Below, 13 crystals that contain nitrogen are examined one at a time until one has a band gap within 0.100 eV of 1.806 eV. Each band gap is calculated with revPBE+D3(BJ) in GPAW 26.7.0. Before these calculations, all structures had been relaxed with PBE. The mean atomic mass of each candidate is already known and is listed below.

```
candidate    structure  mean atomic mass (u)
GeSnN2            R-3m                 54.84
ZnGeN2            R-3m                 41.51
Al4GaBN6            Cm                 22.71
GaAlN2              Cm                 31.18
Be3BiN            Pmmm                 50.00
GaInN2              Cm                 53.14
GaIn2As2N        I-4m2                 77.20
GaN           wurtzite                 41.87
Ga3AlN4             Cm                 36.52
Al2GaInN4        P-42m                 36.82
Ga2In4As4PN       C222                 78.62
GaInN2            P3m1                 53.14
MgGeN2            R-3m                 31.24
```

We rely on a trend seen in earlier results for crystals that contain nitrogen. Those with a higher mean atomic mass mostly have a smaller band gap. For the first candidate, Al4GaBN6, the band gap comes out as 3.498 eV. The result lies above the target, so the search moves to a higher mean atomic mass. GaN, at 41.87 u, gives 1.839 eV. That matches the target of 1.806 eV, so this crystal is the one sought.